The question here concerns PdTe2 (CdI2 type): for what pressure is its basal-plane Drude plasma energy equal to 5.89 eV, within 0.05 eV? I address it with PBE, as implemented in GPAW. Calculations are available only at the following settings: 0, 1.5, 3 and 6 GPa.

A first calculation at 0 GPa yields 5.52 eV. I began at one end of the range of settings, and the result there was too low. All remaining candidates lie on the opposite side, so the second run uses 1.5 GPa. It gives 5.78 eV. That step was in the right direction but too short. The next run, further on at 3 GPa, gives 6.04 eV. Since the results for 1.5 GPa and 3 GPa enclose the target of 5.89 eV and no setting lies between these two, the search cannot go further, although neither result is within the tolerance. A linear estimate puts the target at about 2.1 GPa. The best available setting is 1.5 GPa, with 5.78 eV.

Every run mentioned above is listed in the next table, in the sequence in which I carried them out.

\begin{tabular}{lr}
\hline
pressure (GPa) & basal-plane Drude plasma energy (eV) \\
\hline
0 & 5.52 \\
1.5 & 5.78 \\
3 & 6.04 \\
\hline
\end{tabular}